The biaxial strain in the (100) plane is varied for Fe6Co2NiPt3 (Amm2). The aim is a density of 12.381 g/cm³, with a tolerance of 0.009 g/cm³. VASP computes each run with PBEsol. The available settings are 0, +0.75, +1.5 and +2.25 %. No others can be used.

First run: at 0 %, the value is 12.497 g/cm³.

The value so far is too high. We know that stretching a crystal usually lowers its density. The next setting is therefore +0.75 %. It gives 12.436 g/cm³.

Draw a straight line through the last two points. It meets the target near +1.43 %. At +1.5 %, the closest setting, we get 12.380 g/cm³.

The result is close enough to 12.381 g/cm³. No further run is needed.